Screening crystals of space group P6_3mc for a target effective hole mass

The goal was to identify which of 15 crystals of space group P6_3mc has an effective hole mass of 0.350 mₑ to within 0.040 mₑ. For this purpose, the effective hole mass was calculated with r2SCAN in VASP, one candidate after another. The candidates and their band gap, taken from earlier calculations, are summarised in the following table.

| candidate | band gap (eV) |
|---|---|
| KSnAs | 0.68 |
| KSnSb | 0.53 |
| KGeSb | 0.50 |
| NaTlO | 1.35 |
| Li6ZnS4 | 3.51 |
| Na6ZnS4 | 2.77 |
| Mg3TeSe2 | 2.36 |
| MgPbSe2 | 1.53 |
| CaAlBiO | 1.22 |
| In2BN3 | 0.68 |
| CaAlSbO | 1.71 |
| K6ZnSe4 | 2.11 |
| NbGaC2 | 0.40 |
| AlGa2P3 | 1.73 |
| ZnHg3S4 | 0.41 |

For crystals of space group P6_3mc, a larger band gap has mostly been found alongside a larger effective hole mass in earlier results, which informed the order in which candidates were examined.

The initial calculation, for In2BN3, gives 0.247 mₑ.

The value falls short of the target, and we therefore selected CaAlBiO, whose band gap of 1.22 eV is larger. Its calculation gives 0.213 mₑ.

The value for CaAlBiO departs further from the target, against the expected trend, so the band gap evidently does not determine the outcome on its own. We nevertheless continued the search. As the value lies below the target, the search continued with CaAlSbO, which has a larger band gap of 1.71 eV and gives 0.299 mₑ.

Going by a linear estimate through the last two results, the target lies at a band gap near 2.00 eV. Among the remaining crystals, K6ZnSe4 is closest with 2.11 eV, and it gives 1.171 mₑ.

A straight line through the last two results puts the target at a band gap of about 1.73 eV. Of those left, AlGa2P3 comes nearest (1.73 eV), and it gives 0.322 mₑ.

This crystal is therefore the one sought, and the search ended after five runs.